PtSi2 (Pnnm): adjusting the share of Pt replaced by Pd to reach a given lattice parameter c

Using the unnamed code and PBEsol, we look for the share of Pt replaced by Pd at which the calculated lattice parameter c of PtSi2 (Pnnm) equals 2.7607 Å, allowing a deviation of 0.0020 Å. The set of possible settings is fixed: runs can be made at 0, 25, 50, 75 and 100 %, but not at any other value.

Our first run is at 25 %, and it comes out at 2.7798 Å. This is too high, and from a single run we cannot tell which way to go, so we make a second run at 75 %. It gives 2.7604 Å. The result is within the accepted tolerance, so we can stop.